For HfSn3O6 (P4/mmm), the question is what pressure gives a lattice parameter a of 4.1160 Å, within 0.0030 Å. Runs at different settings were calculated in CP2K with optB88-vdW. It should be kept in mind that runs are possible only at 0, 2, 4 and 6 GPa.

At 4 GPa, the first calculation gives 4.1078 Å. The current result is too low. From physics it is known that pressure usually shortens the lattice parameters. Following this, the next run used 2 GPa and gave 4.1247 Å. The search ends without a match. The results for 2 GPa and 4 GPa bracket the target of 4.1160 Å, but both are outside the tolerance, and there is no setting between them. The nearest result is 4.1078 Å, from 4 GPa. Drawing a straight line between the two results gives an estimate of about 3.0 GPa for the target.